# Matching a target Young's modulus within crystals that contain magnesium

Which of 9 crystals that contain magnesium has a Young's modulus of 89.2 GPa, within 5.0 GPa? We calculate the Young's modulus one candidate at a time with SevenNet-l3i5 in SevenNet. Earlier calculations provide the formation energy of each candidate, listed below.

| candidate | formation energy (eV/atom) |
|---|---|
| MgAg (CsCl type) | −0.24 |
| MgZn4O5 (R-3m) | −1.58 |
| Mg3PbTe2Se2 (Pm) | −0.85 |
| MgZn2Cd3Te6 (P31m) | −0.53 |
| Mg4ZnSnO6 (P2/m) | −2.03 |
| MgTeH2O5 (C2/c) | −1.33 |
| MgZnCd2Hg2O6 (Cm) | −1.04 |
| Mg3ScGaO6 (R3m) | −2.67 |
| Mg6CdHgF16 (C2/m) | −3.11 |

The search relies on earlier results for crystals that contain magnesium, in which a higher formation energy mostly comes with a lower Young's modulus.

First we calculate MgAg and obtain 37.1 GPa. To bring the value up, we take MgTeH2O5, a crystal with a lower formation energy of −1.33 eV/atom. The result is 54.9 GPa. The result is too low, so we move to a crystal with a lower formation energy: Mg4ZnSnO6, with −2.03 eV/atom. It gives 87.0 GPa. This is the crystal in question, and the search ends after three runs.